## Picking from crystals that contain potassium by density

Which of these 11 crystals that contain potassium reaches a density of 2.819 g/cm³ within 0.200 g/cm³? Running them in turn with PET-OMAD-S in UPET. Mean atomic mass for all candidates, known beforehand:

\begin{tabular}{lrr}
\hline
candidate & structure & mean atomic mass (u) \\
\hline
K4SeS & P4/mmm & 45 \\
K4ZnP2 & R-3m & 41 \\
KLiAg6Se4 & Cm & 84 \\
KTaS3 & cubic perovskite & 63 \\
KBiTe2 & R-3m & 126 \\
KInS2 & I-42d & 55 \\
KLiO & I4/mmm & 21 \\
KYSn2O6 & P4/mmm & 46 \\
K2Mg2SbP & Imma & 47 \\
K3NaIn4Te8 & P422 & 101 \\
KSn2AsBr2 & P-6m2 & 85 \\
\hline
\end{tabular}

We pick using a trend seen before in crystals that contain potassium. Those with a higher mean atomic mass mostly have a higher density. The trend is not assumed beyond crystals that contain potassium. K4SeS first. Result: 2.127 g/cm³. This is below the target, so a crystal with a higher mean atomic mass is next: KInS2, with 55 u. It gives 3.186 g/cm³. Linear estimate: mean atomic mass near 52 u. Nearest remaining candidate is K2Mg2SbP, at 47 u. Got 2.753 g/cm³. So this crystal meets the target of 2.819 g/cm³. Search finished after three runs.